Task: find the pressure that gave SiS2 (P2_1/c) a band gap of 3.44 eV, to within 0.06 eV. The calculations were done with MS1 in VASP. The structures used here had first been relaxed with a different method, HSE06+D3. The available settings were 0, 2, 4 and 8 GPa, and no calculations were made between or beyond them.

A first run was made at 0 GPa. It gave 3.82 eV. With the first run at the end of the available range and its result too high, every remaining candidate lay on one side. We took 2 GPa next and obtained 3.42 eV. This was within the tolerance of the target, and the search ended after two runs. An interpolation between the runs placed the exact value of 3.44 eV at about 1.90 GPa.